Data for InCuCl4 (P2/m): lattice parameter c against pressure

For InCuCl4 (P2/m), the pressure is to be found at which the lattice parameter c equals 6.14 Å to within 0.02 Å. The question is answered by calculations with PBE+D3(BJ), using the unnamed code. No settings other than 0, 2, 4 and 8 GPa were considered in the calculations.

The search is started at 0 GPa, where 6.40 Å is obtained. The next run used 4 GPa, which gave 6.19 Å. This setting was chosen on the side indicated by physics, since pressure usually shortens the lattice parameters and the preceding value was too high. Since the target was approached but not reached, the setting is moved further, to 8 GPa. This gives 6.07 Å. Although 6.14 Å is bracketed by the results for 4 GPa and 8 GPa, which are neighbouring settings, neither result is close enough to it. No finer setting is available. The best result is 6.19 Å, for 4 GPa, and linear interpolation puts the target at about 5.7 GPa.